**Matching a set surface energy within films with (11-20) faces**

Question: which of 13 films with (11-20) faces has a surface energy of 1.376 J/m², within 0.070 J/m²? We calculate the surface energy with r2SCAN in the unnamed plane-wave code, one candidate at a time.

The table lists the mean nearest-neighbour distance of every candidate, taken from earlier calculations.

| candidate | crystal structure | film | mean nearest-neighbour distance (Å) |
|---|---|---|---|
| AlGaBi2(11-20) | P3m1 | 11.2 Å | 2.733 |
| In2CS(11-20) | R3m | 7.7 Å | 2.242 |
| NaMoO2(11-20) | R-3m | 4.2 Å | 2.107 |
| Mg2PtSn(11-20) | P6_3/mmc | 11.5 Å | 2.685 |
| Ta2CS(11-20) | R-3m | 14.6 Å | 2.266 |
| ZnSe(11-20) | wurtzite | 6.0 Å | 2.395 |
| Si3SnC2(11-20) | P3m1 | 7.0 Å | 1.948 |
| ZrWC2(11-20) | P-6m2 | 9.3 Å | 2.136 |
| InCdSbS(11-20) | R3m | 11.0 Å | 2.594 |
| Sc6TeO12(11-20) | R-3 | 9.2 Å | 1.964 |
| Zr2AlC(11-20) | P6_3/mmc | 6.6 Å | 2.298 |
| AlGa4As5(11-20) | R3m | 4.0 Å | 2.387 |
| CaSb2O6(11-20) | P-31m | 5.3 Å | 1.951 |

Earlier results for films with (11-20) faces show that those with a larger mean nearest-neighbour distance mostly have a lower surface energy. That guides the choice here.

The first crystal calculated is In2CS(11-20). Result: 0.883 J/m². Too low, so we go to a smaller mean nearest-neighbour distance: NaMoO2(11-20) (2.107 Å), which gives 1.424 J/m². This is the crystal that was sought, with a value matching 1.376 J/m².